# Finding the strain along [0001] under uniaxial stress that gives SiGeSn2 (R3m) the wanted volume per atom

Using UPET with PET-OMAD-S, I looked for the strain along [0001] under uniaxial stress at which the volume per atom of SiGeSn2 (R3m) came to 27.519 Å³, allowing a deviation of 0.010 Å³. Only the settings -3, -2, -1 and 0 % were available for runs, so I could not check anything in between.

Starting at 0 %, I got 27.605 Å³. The result so far was too high, and stretching a crystal usually gives it more volume. That pointed to -1 % as the next setting, which gave 27.521 Å³. With that run inside the tolerance, the search was complete after two runs.